Searching over the pressure for a wanted volume per atom in FeCoPt (Imm2)

The question is at what pressure the volume per atom of FeCoPt (Imm2) equals 11.87 Å³, give or take 0.02 Å³. Each run is an EAM calculation in LAMMPS 22 Jul 2025. The available settings are 0, 2, 4 and 6 GPa, and no others.

A first run at 6 GPa comes out at 11.76 Å³. So far the result is too low. We know that pressure lowers the volume per atom. That points to 2 GPa, which gives 11.98 Å³. Drawing a straight line through the last two results gives roughly 4.0 GPa. The nearest setting we can use is 4 GPa, and it gives 11.87 Å³. Close enough to the target of 11.87 Å³. The search ends after three runs.